# Selecting from crystals that contain nitrogen by maximum zone-centre phonon frequency without LO shift

With SevenNet-0 in SevenNet 0.13.0, the maximum zone-centre phonon frequency without LO shift of 8 crystals that contain nitrogen is calculated in turn to find one within 7.0 cm⁻¹ of 582.4 cm⁻¹. The mean nearest-neighbour distance of the candidates, taken from earlier calculations, is listed below.

| candidate | structure | mean nearest-neighbour distance (Å) |
|---|---|---|
| Hf2TiN2 | R3m | 2.206 |
| ZrTiNbN3 | Imm2 | 2.196 |
| Al7As2P3N2 | Cm | 2.181 |
| HfTa2V4N7 | C2/m | 2.076 |
| In6PN5 | Cm | 2.222 |
| YScAl2N4 | Cm | 2.075 |
| Ti6AlN7 | C2/m | 2.079 |
| Sc2GaN3 | P-3m1 | 2.204 |

Among crystals that contain nitrogen, a larger mean nearest-neighbour distance mostly goes with lower values of maximum zone-centre phonon frequency without LO shift, according to earlier results. The search uses this. The first result, for Sc2GaN3, is 648.4 cm⁻¹. This is above the target. A candidate with a larger mean nearest-neighbour distance should help, and In6PN5 has one, at 2.222 Å. Its result is 471.4 cm⁻¹. The last two results, joined by a straight line, suggest a mean nearest-neighbour distance of about 2.211 Å. Among the rest, Hf2TiN2 (2.206 Å) is nearest. It gives 515.4 cm⁻¹. After three runs, the search ends without a match. The mean nearest-neighbour distance sought lies between 2.204 Å and 2.206 Å, and none of the remaining candidates has a value there. The nearest was Sc2GaN3's, at 648.4 cm⁻¹.